Finding the strain along [110] under uniaxial stress that gives Ca3SbN (Pm-3m) the density I want

The question is at which strain along [110] under uniaxial stress the density of Ca3SbN (Pm-3m) reaches 3.81 g/cm³, within 0.01 g/cm³, and PBEsol calculations in ABINIT 10.8.3 are used to find it. We can run the calculation at -2, -1, 0, +1 and +2 % and at no other setting.

Starting at 0 %, the calculation yields 3.84 g/cm³. The value so far is too high, and since stretching a crystal usually lowers its density, the next setting to try is +2 %, which gives 3.79 g/cm³.

From a straight line through the last two runs, the target should be met at around +1.2 %. The closest setting is +1 %, and it gives 3.81 g/cm³. The result is within the tolerance, which ends the search after three runs.

All of the runs mentioned so far are collected below, in the order in which they were made.

| strain (%) | density (g/cm³) |
|---|---|
| 0 | 3.84 |
| 2 | 3.79 |
| 1 | 3.81 |